This search seeks the biaxial strain in the (0001) plane for which the density of Pb2SeS (R-3m) equals 8.00 g/cm³ within 0.01 g/cm³. All runs are PBEsol calculations in VASP 6.6.1. Only the settings 0, +0.5, +1 and +1.5 % are available for calculation.

Run 1 is at +1.5 % and gives 7.97 g/cm³. The last result was too low. The relevant physical fact is that stretching a crystal usually lowers its density. Accordingly, +1 % was chosen next. This run gave 8.00 g/cm³. This result matches the target of 8.00 g/cm³ within the tolerance. The search ends here, after two runs.